**Young's modulus among crystals that contain zirconium**

In this part we want to find which of 8 crystals that contain zirconium has a Young's modulus of 240.1 GPa, within 2.0 GPa. The Young's modulus is calculated for one candidate at a time with PBE in the unnamed plane-wave code.

Here are the volumes per atom of all the candidates, as found in earlier calculations.

```
candidate	volume per atom (Å³)
ZrTa3C4 (P2_1/m)	11.603
ZrZnF6 (Fm-3m)	16.925
Zr2HfO6 (Immm)	11.118
Sr2ZrVO6 (P4/mmm)	13.039
Ba2ZrSnO6 (P4/mmm)	14.833
Zr2TiSiO8 (Cmmm)	11.157
Ba3ZrRu2O9 (P-3m1)	13.702
ZrO2 (P4_2/mnm)	13.069
```

Among crystals that contain zirconium, earlier results show that a lower Young's modulus is mostly found where the volume per atom is larger. This guided our choice.

The first candidate is Ba3ZrRu2O9, and its Young's modulus comes out as 229.4 GPa.

Since this is too low, the next candidate should have a smaller volume per atom. We chose ZrO2 (13.069 Å³) and got 239.8 GPa.

This meets the target: ZrO2 gives 239.8 GPa, which is close enough to 240.1 GPa. We needed two runs in total.